Calculations with PBE+D3(BJ) in VASP are used to find the biaxial strain in the (0001) plane at which ZrWSeS3 (P3m1) has a volume per atom of 20.77 Å³, to within 0.08 Å³. No settings other than -2.4, -1.2, 0, +1.2 and +2.4 % were considered in the runs.

At −2.4 %, the first run yields 19.17 Å³. The result is too low, and stretching a crystal usually gives it more volume. The next setting is therefore −1.2 %, for which 19.57 Å³ is obtained. The target is estimated at about +2.4 % by a straight line through the last two points. A run at +2.4 %, the nearest available setting, gives 20.75 Å³. This result lies within the tolerance, so no further runs are made.